A crystal with the wanted effective hole mass among crystals of three elements

Which of the 16 crystals of three elements has an effective hole mass of 0.634 mₑ, give or take 0.070 mₑ? I checked one candidate at a time with optB86b-vdW calculations in VASP. Before these calculations, I relaxed the structures with PBEsol. For each candidate, the minimum direct gap is known from previous calculations:

```
candidate,minimum direct gap (eV)
Mg5Cd2O7 (C2/m),2.53
Tl3Br2Cl (P-6m2),1.82
LuNbO4 (P-4m2),1.96
Li9P2N (R-3m),1.49
InAlN2 (R3m),0.89
Ce2HfO6 (P-3m1),1.72
MgZn2O3 (P3m1),1.34
AlInS3 (R-3c),1.32
Ge2N2O (Cc),2.68
Lu3InN4 (I4/mmm),0.68
AlInO3 (R-3c),2.26
Ce2ZrO6 (P-3m1),1.82
YGaN2 (R-3m),1.97
TiSi3C4 (P-4m2),1.38
ScInO3 (C2/m),3.04
CsGeI3 (R3m),0.80
```

Earlier results for crystals of three elements show that those with a larger minimum direct gap mostly have a larger effective hole mass as well, so I used that to guide the choice. Li9P2N came first and gave 0.953 mₑ. Too high, so I picked AlInS3, whose minimum direct gap of 1.32 eV is smaller. Its result was 0.335 mₑ. A linear estimate from the last two results gives a minimum direct gap of about 1.40 eV. The nearest candidate still left was TiSi3C4 (1.38 eV), which gave 0.670 mₑ. That puts it within the tolerance, so I stopped the search with this crystal.